Our task concerns WMoSi2Ge2 (C2/m). We look for the thickness of a film with (100) faces at which its density of states near the Fermi level is 0.659 states/eV per atom, within 0.030 states/eV per atom. The calculations use WC and run in PySCF 2.15.1. Before these calculations, the structures were relaxed. The method used for that step was PBEsol. Keep in mind that only a few settings are available. They are 4, 8, 12 and 16 Å.

We begin at 12 Å. The first run gives 0.554 states/eV per atom.
The target is higher than this. With only one run, the direction is unknown. So we also calculate at 16 Å, which yields 0.430 states/eV per atom.
That step took us away from the target. We turn around and try 8 Å. We get 0.642 states/eV per atom.
We have hit the target within the tolerance. The search is over.

Let us gather all the runs in one place. The table below shows them in the order they were made.

\begin{tabular}{lr}
\hline
thickness (Å) & DOS within 0.2 eV of the Fermi level (states/eV per atom) \\
\hline
12 & 0.554 \\
16 & 0.430 \\
8 & 0.642 \\
\hline
\end{tabular}